### Finding the biaxial strain in the (001) plane that gives TiMo (Cmmm) a chosen mean nearest-neighbour distance

The task is to find the biaxial strain in the (001) plane at which the mean nearest-neighbour distance of TiMo (Cmmm) reaches 2.682 Å, within 0.002 Å. We answer this with r2SCAN calculations in GPAW 26.7.0. Calculations are available only at the following settings: -1.5, -0.75, 0, +0.75 and +1.5 %.

A first run at 0 % yields 2.664 Å.

The result lies below the target. A second run at +1.5 % is needed to find the direction, and it gives 2.650 Å.

Fitting a straight line to the last two runs places the target at about -1.93 %. We take -1.5 %, the nearest available setting, which yields 2.682 Å.

With that, the target is reached within the tolerance and the workflow stops.